We search 9 crystals of three elements for one with an elastic constant C12 of 24.24 GPa within 4.00 GPa, calculating the elastic constant C12 with PET-OMat-S in UPET for one candidate at a time. We collect the volume per atom of the candidates, taken from earlier calculations, in the following table.

\begin{tabular}{lrr}
\hline
candidate & structure & volume per atom (Å³) \\
\hline
TiCo2Si2 & I4/mmm & 12.85 \\
GaAgSe2 & P-4m2 & 25.78 \\
AlInSi & half-Heusler & 22.81 \\
TiPdSi4 & R-3m & 16.17 \\
TiAl2Co & R3m & 14.67 \\
Ru4SiGe & P-6 & 14.14 \\
Zr2HfZn & Heusler & 20.46 \\
AlW4S8 & F-43m & 18.05 \\
Co3RuSi8 & R-3m & 13.42 \\
\hline
\end{tabular}

In earlier results for crystals of three elements, the elastic constant C12 is mostly lower where the volume per atom is larger. This guides which candidate we examine next. For TiCo2Si2, the first candidate, we obtain an elastic constant C12 of 135.71 GPa. To bring the value down, we select AlInSi, whose volume per atom of 22.81 Å³ is larger, and obtain 47.16 GPa. A linear estimate from the last two points suggests a volume per atom near 25.39 Å³. The closest remaining candidate is GaAgSe2, at 25.78 Å³, giving 26.36 GPa. This crystal meets the requirement, and no further candidates need checking.